We look for the biaxial strain in the (100) plane at which MnSn2 (I4/mcm) has a density of 8.68 g/cm³, within 0.02 g/cm³, using PET-OMat-S in UPET 0.3.1. We can run the calculations at -2.25, -1.5, -0.75 and 0 %, and at no other settings.

The first run, at 0 %, gives 8.36 g/cm³.

Our value is too low. It is known that stretching a crystal usually lowers its density. Following that, we try −1.5 % and obtain 8.56 g/cm³.

A straight line through the two latest results hits the target at about −2.40 %. The closest setting is −2.25 %, with a result of 8.68 g/cm³.

This is within the tolerance, so the search ends here.